The aim is to find the pressure at which Al2CoAg (Heusler) has a density of 6.74 g/cm³, within 0.02 g/cm³. The density is calculated with r2SCAN in VASP. The settings at which a run can be performed are 0, 2.5, 5, 7.5 and 10 GPa, and no intermediate values are available.

The search starts at 10 GPa, which gives 7.16 g/cm³. With the result too high, the search turns to the side indicated by physics: pressure raises the density. Accordingly, 7.5 GPa is run next and returns 7.06 g/cm³. Fitting a straight line to the last two results puts the target near -0.5 GPa. The run is made at 0 GPa, the nearest available setting, and gives 6.75 g/cm³. This is within the tolerance of the target, and the search stops after three runs.